The pressure required for FeSbO2F2 (C2/c) to have a lattice parameter a of 11.70 Å, within a tolerance of 0.01 Å, is found through a series of PBEsol calculations in Quantum ESPRESSO. Runs can be carried out at 0, 2, 4, 6 and 8 GPa, and at no other setting.

The first run, at 0 GPa, gives 11.81 Å.

It is known that pressure usually shortens the lattice parameters. As the result so far is too high, the search moves to 4 GPa, where the value is 11.70 Å.

The target of 11.70 Å is thereby met within the tolerance, and the search ends after two runs.